Target: an estimated Vickers hardness of 49.74 GPa, within 2.00 GPa. Candidates: 11 crystals of space group P-43m that contain carbon. Method: PBEsol in VASP, one candidate per run. Values of bulk modulus for each candidate, from earlier calculations, are listed below.

```
candidate  bulk modulus (GPa)
Ge3C5                     222
Sn5C3                      90
SnC7                      284
Si7C                      110
Si5C3                     165
GeC7                      336
SiSn3C4                   154
Si4Ge3C                   100
Si3GeC4                   212
SiGe3C4                   195
SiC7                      349
```

In earlier results for crystals of space group P-43m that contain carbon, bulk modulus and estimated Vickers hardness mostly increase together. Candidates are chosen accordingly.

Starting with Si5C3, the result is 17.26 GPa.

Below target. Next is SiC7, with a higher bulk modulus (349 GPa). Result: 51.70 GPa.

This meets the target of 49.74 GPa, so the search ends with this crystal after two runs.